Task: find the strain along [001] under uniaxial stress that brings the volume per atom of Na2Cu2TeO6 (C2/m) to 13.15 Å³ (tolerance 0.01 Å³). Method: MACE-MPA-0, program: MACE 0.3.16. The calculations are restricted to the settings 0, +0.5, +1 and +1.5 %.

The search begins at 0 %, where the value is 13.11 Å³. The last result is too low, and stretching a crystal usually gives it more volume. Accordingly, +1 % is tried next. It yields 13.21 Å³. From the last two runs, a straight line puts the target near +0.40 %. Taking the closest setting, +0.5 %, gives 13.16 Å³. The deviation from the target 13.15 Å³ is within the tolerance. The search ends here.

For reference, the runs are tabulated here in the order in which they were carried out.

```
strain (%)  volume per atom (Å³)
0                          13.11
1                          13.21
0.5                        13.16
```